## Finding the pressure for a set lattice parameter a in Ba2LaRuO6 (R-3)

Here, PBE calculations in VASP 6.6.1 locate the pressure that gives Ba2LaRuO6 (R-3) a lattice parameter a of 6.0046 Å to within 0.0060 Å. Only the settings 0, 2.5, 5 and 10 GPa are available for this search.

A first run at 0 GPa returns 6.1269 Å. So far the result is too high, and pressure usually shortens the lattice parameters. The next run therefore uses 2.5 GPa and yields 6.0908 Å. The last two runs, joined by a straight line, point to about 8.5 GPa. The search takes 10 GPa, the nearest available, and obtains 6.0027 Å. This meets the target of 6.0046 Å within the tolerance, so no further run follows.